Target: a work function of 4.540 eV ± 0.010 eV for TiPtSi (Pnma). The setting varied is thickness of a film with (010) faces, and each run is a PBEsol calculation in VASP 6.6.1. The available settings are limited to 3.8, 5.7, 7.6 and 9.4 Å.

At 9.4 Å, the starting point, the result is 4.748 eV. The first run used a setting at one end of the available range, and its value was too high. Only settings on one side therefore remain, and the next is 5.7 Å, which gives 4.674 eV. The change was in the right sense but insufficient, so 3.8 Å is tried, with a result of 4.535 eV. The result falls within the tolerance, which completes the search.